Finding the pressure at which Ag3Au3Sb2 (R3m) reaches a set density

Question: which pressure gives Ag3Au3Sb2 (R3m) a density of 14.09 g/cm³, within 0.07 g/cm³? It is answered by runs with PBEsol in SIESTA 5.4.2. At settings other than 0, 4, 8 and 16 GPa, no runs are possible.

Run one is made at 0 GPa and gives 12.73 g/cm³. So far the result is too low, and pressure raises the density. This points to 8 GPa as the next setting. It gives 13.45 g/cm³.

By a linear estimate from the last two runs, the target lies near 15.1 GPa. The closest setting available, 16 GPa, gives 14.06 g/cm³. This is within the tolerance, so the search ends here.